SnBi2Se3 (Immm): share of Se replaced by S required for a given mean nearest-neighbour distance

Objective: a mean nearest-neighbour distance of 2.9344 Å ± 0.0040 Å for SnBi2Se3 (Immm), reached by adjusting the share of Se replaced by S. Method: PBE, run in VASP 6.6.1. Calculations are restricted to the settings 0, 33.3, 66.7 and 100 %.

The first run, at 66.7 %, gives 2.9442 Å. The value exceeds the target. To establish which way to go, a run at 33.3 % follows. It gives 2.9886 Å. The value moved away from the target, so 100 %, on the opposite side, is run next. Result: 2.9225 Å. The target of 2.9344 Å lies between the results for 66.7 % and 100 %, which are neighbouring settings, but neither result falls within tolerance. The closest is 66.7 %, at 2.9442 Å. Linear interpolation between the two reaches the target at about 82 %. The search ends without a matching setting.